Which biaxial strain in the (0001) plane brings the volume per atom of MgCdPI (P3m1) to 29.493 Å³ within 0.040 Å³? LDA runs in VASP decide it. Runs are possible only at -1, -0.5, 0, +0.5 and +1 %.

Beginning at 0 %: 29.313 Å³.

So far the value is too low. It is known that stretching a crystal usually gives it more volume, so the next run uses +0.5 % and gives 29.520 Å³.

This is within tolerance, and the search ends after two runs.